Which pressure brings the lattice thermal conductivity at 300 K of AlF3 (R-3c) to 22.67 W/(m K), within 0.50 W/(m K)? Calculations with PBEsol in GPAW can answer this. The available settings are limited to 0, 2.5, 5 and 10 GPa, so the answer has to be taken from among these.

At 0 GPa, the calculation gives 16.50 W/(m K).

Since the starting point was an extreme setting and the result was too low, the search can only move in one direction. The next candidate is 5 GPa, and it yields 22.90 W/(m K).

This agrees with 22.67 W/(m K) within the tolerance, so no further runs are needed.

For reference, interpolation between the calculated points puts the exact value of 22.67 W/(m K) at roughly 4.82 GPa.